The aim is to find the share of Br replaced by I at which ZnSnBr6 (single layer) has a mean nearest-neighbour distance of 2.6083 Å, to within 0.0100 Å. The runs use PET-OMAD-S in UPET 0.3.1. The choice is limited to 0, 33.3, 66.7, 83.3 and 100 %. Settings in between can't be run.

At 83.3 %, the result is 2.7430 Å.
The value is above the target. To see which way the setting acts, we try 33.3 % and get 2.6616 Å.
Going by a straight line through the last two results, the target should be near 1 %. At 0 %, the nearest setting, we get 2.6039 Å.
Good enough. The search is finished.